For Si3GeO8 (C2/m), we seek the biaxial strain in the (100) plane at which the minimum direct gap comes to 4.495 eV within 0.020 eV, using SCAN calculations in VASP. Before these calculations, the geometries were relaxed with PBEsol. Calculations are available only at -1, -0.5, 0, +0.5 and +1 %, so the answer must be chosen from these settings.

At -1 %, the starting point, the result is 4.812 eV. The opening run, at the outermost setting, returned a value that is too high. The remaining candidates all lie on one side of it, so 0 % follows, with a result of 4.599 eV. A linear estimate from the last two results puts the target at about +0.49 %, so the run is made at +0.5 %, the closest setting available, and gives 4.499 eV. This agrees with the target of 4.495 eV within the tolerance, so the search ends after three runs.